Among 11 crystals of space group I4/m, we look for one with a density of states near the Fermi level of 1.6 states/eV per atom, within 0.1 states/eV per atom. Each candidate is calculated in turn, using PBE in GPAW. The mean atomic mass is already known for every candidate and is listed below.

\begin{tabular}{lr}
\hline
candidate & mean atomic mass (u) \\
\hline
Pt4Ir & 195 \\
Sr2ZrRuO6 & 46 \\
Re5As4 & 137 \\
Sr2CoIrO6 & 52 \\
Na4PtO4 & 39 \\
ZnCu4 & 64 \\
Li4NbO4 & 21 \\
AlRuBi2O6 & 64 \\
CrAu4 & 168 \\
Ti5Te4 & 83 \\
Sr2TiNbO6 & 41 \\
\hline
\end{tabular}

The choice is guided by what earlier results show for crystals of space group I4/m, namely that a higher mean atomic mass mostly comes with a higher density of states near the Fermi level.

For the first candidate, Sr2CoIrO6, the calculation gives 0.5 states/eV per atom.

Too low. The next candidate, CrAu4, has a higher mean atomic mass (168 u) and gives 0.5 states/eV per atom.

Since this falls short, we choose a candidate with a higher mean atomic mass, namely Pt4Ir (195 u). Its result is 1.6 states/eV per atom.

So this crystal is the answer, matching 1.6 states/eV per atom closely enough.